Aim: find the biaxial strain in the (001) plane at which FeSiGe (Fmmm) has a mean nearest-neighbour distance of 2.4338 Å, within 0.0030 Å. Method: PBEsol, run in VASP 6.6.1. No setting other than -1.5, 0, +1.5 and +3 % can be run.

The search begins at -1.5 %, which gives 2.4138 Å.

0 % is tried next because the value so far is too low and stretching a crystal usually moves its atoms apart. The result is 2.4357 Å.

The result is within the tolerance. The search is complete after two runs.